Biaxial strain in the (0001) plane needed for a chosen volume per atom in AlIn3N4 (R3m)

At which biaxial strain in the (0001) plane does the volume per atom of AlIn3N4 (R3m) reach 14.855 Å³, within 0.030 Å³? We answer this with PBE calculations in VASP 6.6.1. We can only run the calculations at -0.8, 0, +0.8 and +1.6 %.

At 0 %, the first run gives 14.681 Å³. The value so far is too low. Since stretching a crystal usually gives it more volume, the next setting is +0.8 %. It gives 14.852 Å³. That is close enough to 14.855 Å³. The search stops after two runs.